In this search, the setting that changes is the share of W replaced by Re, and the goal is a lattice parameter c of 7.608 Å for W3MoO12 (P4mm), within 0.010 Å. All runs use MACE-MPA-0 in MACE 0.3.16. It helps to keep in mind that the calculations cover just 0, 33.3, 66.7 and 100 %, and nothing beyond these settings.

The search opens at 66.7 %, with a result of 7.711 Å.
That is too high, and a single run does not show which way to move, so a second run is made at 0 %. It gives 7.871 Å.
The last step went the wrong way, so the next run is at 100 %, on the other side. It gives 7.612 Å.
The target of 7.608 Å has now been reached closely enough, and the search finishes after three runs.

Taken together, the runs described above look like this, listed in the order they were performed.

```
share replaced (%)  c (Å)
66.7                7.711
0                   7.871
100                 7.612
```